## Computational search for a given static permittivity in crystals that contain selenium

From a set of 8 crystals that contain selenium, a crystal with a static permittivity of 8.58, within 0.10, is to be found by successive r2SCAN+D3(BJ) calculations with the unnamed code.

For each candidate, the band gap obtained in earlier calculations is summarised in the table below.

```
candidate            band gap (eV)
Zn3BeSe4 (P-43m)              2.56
SnSeS (P3m1)                  1.24
GeSe2 (I-42d)                 1.85
MgZnCd2Se4 (I-4)              1.79
Zn2AlAgSe2S2 (Fmm2)           2.06
CuSeCN (P6_3mc)               2.13
WSeS (P-3m1)                  0.97
BaNaAgSnSe4 (C2)              1.20
```

The choice of candidates is guided by earlier results for crystals that contain selenium, in which those with a larger band gap mostly show a lower static permittivity.

MgZnCd2Se4 is calculated first and gives 8.79. As the result is too high, Zn2AlAgSe2S2 is calculated next, its band gap of 2.06 eV being larger. It yields 8.61. The target of 8.58 is thus met by this crystal, and no further candidates were examined.